Our aim was to identify, among 12 films with (010) faces, a crystal with a density of states near the Fermi level of 0.317 states/eV per atom to within 0.020 states/eV per atom. Each candidate's density of states near the Fermi level was calculated in turn with PBE in VASP 6.6.1. Earlier calculations have already given the mean nearest-neighbour distance for every candidate, and these values are collected in the following table.

```
candidate	crystal structure	film	mean nearest-neighbour distance (Å)
Al2CoPt2(010)	Imm2	5.6 Å	2.4592
ZrNi(010)	Cmcm	10.0 Å	2.6390
Ti2SiGe(010)	C2/m	5.5 Å	2.6403
PtIrSi2(010)	P2_1/m	8.9 Å	2.3754
TaW2CN2(010)	Amm2	17.6 Å	2.1690
Al6Co(010)	Immm	3.8 Å	2.4824
HfNbC2(010)	Pmmn	9.1 Å	2.1970
TaNbSe3(010)	P2_1/m	3.4 Å	2.5255
ZrHfN(010)	Cmmm	11.5 Å	2.2270
W3Mo2(010)	Fmmm	9.0 Å	2.6881
NiSi(010)	Pnma	8.5 Å	2.2679
RhIrO4(010)	Cmmm	6.4 Å	1.9691
```

Earlier results for films with (010) faces show that those with a larger mean nearest-neighbour distance mostly also have a higher density of states near the Fermi level, and this was used to guide the choice of candidates. The first candidate was Al6Co(010), whose density of states near the Fermi level came out as 0.491 states/eV per atom. The result was too high. We therefore chose a candidate with a smaller mean nearest-neighbour distance, PtIrSi2(010) with 2.3754 Å, and obtained 0.429 states/eV per atom. A linear estimate from the latest two points places the target at a mean nearest-neighbour distance of about 2.1821 Å, and TaW2CN2(010), whose mean nearest-neighbour distance of 2.1690 Å is closest among those left, gave 0.318 states/eV per atom. That matches the target of 0.317 states/eV per atom, and the search was complete.